## Search over strain along [1-100] under uniaxial stress for a chosen volume per atom of TaSiC2 (P6_3mc)

At which strain along [1-100] under uniaxial stress does the volume per atom of TaSiC2 (P6_3mc) come to 12.77 Å³, within 0.02 Å³? This was answered with PBE calculations in SIESTA. Runs were possible only at 0, +1.5, +3 and +4.5 %.

The first run, at 0 %, gave 12.56 Å³.

The last value came out too low. As stretching a crystal usually gives it more volume, the appropriate side was clear, and +3 % produced 12.77 Å³. As this lay within the tolerance, the search stopped here, having used two runs.